The question addressed was which of 8 crystals that contain phosphorus attains an effective hole mass of 0.147 mₑ, within 0.020 mₑ. The effective hole mass was calculated successively for single candidates, using revTPSS with VASP. Prior to these calculations, the structures were relaxed with r2SCAN. Values of minimum direct gap from earlier calculations are collected below for all candidates.

| candidate | minimum direct gap (eV) |
|---|---|
| Ge2PN3 (P2_1) | 1.570 |
| In3AsP2 (Imm2) | 0.364 |
| Lu2BeP2S (P-6m2) | 1.419 |
| Si2PN3 (P2_1) | 2.448 |
| Y2BeP2S (P-6m2) | 1.426 |
| Al7Sb2As2P3 (R3m) | 0.920 |
| Al2Ga3InP6 (Cm) | 1.451 |
| AlIn2SbP2 (I-4m2) | 0.513 |

The selection is guided by earlier results for crystals that contain phosphorus, in which a larger minimum direct gap mostly went with a larger effective hole mass.

1. The search was started with Lu2BeP2S. Its effective hole mass was found to be 0.386 mₑ.
2. Since the last result was too high, a candidate with a smaller minimum direct gap was taken. For AlIn2SbP2 (0.513 eV), 0.144 mₑ was obtained.

The target of 0.147 mₑ is thus met within the tolerance, and the search is concluded after two runs.